Among 10 crystals that contain rhenium, I searched for one with a formation energy of -0.1324 eV/atom, within 0.0300 eV/atom. The calculations used PBE+D3(BJ) in VASP, one candidate per run.

The mean nearest-neighbour distance of every candidate is already known from earlier calculations. I have listed them below.

```
candidate	mean nearest-neighbour distance (Å)
ReWSe2S2 (P3m1)	2.44
HfReSe4 (P2/m)	2.57
Ti2ReMoS8 (P3m1)	2.40
VReMo2S8 (Pmm2)	2.37
ReMo2S6 (P3m1)	2.40
Re4TeSe5S2 (P3m1)	2.50
Ti2ReWS8 (P3m1)	2.41
ReMo2S6 (Cm)	2.39
Re2SeS3 (Cm)	2.41
TaRe2WTe8 (Pm)	2.72
```

Among crystals that contain rhenium, a larger mean nearest-neighbour distance mostly goes with a higher formation energy. That is what earlier results show. It guided my choice here. The search began with ReMo2S6 (P3m1). That gives -0.7911 eV/atom. This falls short. HfReSe4 has a larger mean nearest-neighbour distance, 2.57 Å, so I tried it next. It gives -0.6621 eV/atom. The result is below the target. I moved to a crystal with a larger mean nearest-neighbour distance, TaRe2WTe8 with 2.72 Å. It comes out at -0.1183 eV/atom. So this is the crystal that meets -0.1324 eV/atom.